### HgSe (zinc blende): solving for the share of Hg replaced by Cd that yields a given lattice parameter a

This search looks for the share of Hg replaced by Cd that brings the lattice parameter a of HgSe (zinc blende) to 6.062 Å within 0.003 Å, using VASP with LDA. Calculations are possible at 0, 25, 50, 75 and 100 %, and at no other settings.

Our first setting is 25 %, which gives 6.071 Å. That is too high, and one run does not tell us which way to go, so we try 50 % next. It gives 6.056 Å. The search ends without a match. The target 6.062 Å lies between the results for 25 % and 50 %, which are neighbouring settings, but neither result is within the tolerance. The closest is 50 %, with 6.056 Å. A straight line between the two results reaches the target at about 40 %.